This record follows a search for the biaxial strain in the (10-10) plane that brings the volume per atom of MgO (wurtzite) to 12.226 Å³, within 0.020 Å³. All runs used rigid-ion Morse in LAMMPS. Keep in mind that runs exist for -2, -1, 0, +1 and +2 % only.

Starting at 0 %, we obtain 12.060 Å³. Given that the value is too low and that stretching a crystal usually gives it more volume, the appropriate next setting is +1 %. It yields 12.146 Å³. A straight line through the two latest points meets the target at roughly +1.9 %, so the next run is at the nearest available setting, +2 %. It yields 12.226 Å³. With 12.226 Å³ at +2 %, the target of 12.226 Å³ is met, after three runs.